Target lattice parameter a of TiSe2 (CdI2 type): determination of the pressure

Calculations with vdW-DF-C09 in SIESTA determine the pressure at which the lattice parameter a of TiSe2 (CdI2 type) comes to 3.47 Å, within 0.01 Å. Runs can be performed at 0, 1, 2 and 4 GPa and at no other setting.

At 0 GPa, the first result is 3.51 Å.

The current value is too high. It is known that pressure usually shortens the lattice parameters, so the search moves to 2 GPa and obtains 3.47 Å.

The target 3.47 Å is met within the tolerance, which ends the search after two runs.